Which of 12 crystals of space group C2/m has a formation energy of -0.383 eV/atom, within 0.060 eV/atom? We calculate formation energy for one candidate at a time, at the PBE level with VASP.

Earlier calculations give the mean nearest-neighbour distance of each candidate, as listed below.

| candidate | mean nearest-neighbour distance (Å) |
|---|---|
| HgSiO3 | 1.84 |
| TiTaMo2 | 2.73 |
| NiPtW2 | 2.69 |
| NbW2Mo2 | 2.74 |
| YSc2AlN4 | 2.21 |
| MgZn2Cd2Se5 | 2.69 |
| WMoSi4 | 2.61 |
| Mg3SbAs | 2.74 |
| InAgO | 2.18 |
| Hf2Ta3C5 | 2.25 |
| Pd2Rh | 2.71 |
| KNbO3 | 2.10 |

Earlier results for crystals of space group C2/m indicate that those with a larger mean nearest-neighbour distance mostly have a higher formation energy, which is used to guide the search.

The first candidate, KNbO3, gives a formation energy of -2.491 eV/atom.

Since the value is too low, NbW2Mo2 is tried next, having a larger mean nearest-neighbour distance of 2.74 Å. It yields -0.058 eV/atom.

A smaller mean nearest-neighbour distance is needed, and WMoSi4 (2.61 Å) is calculated next, returning -0.416 eV/atom.

With this, the crystal sought is found after three runs.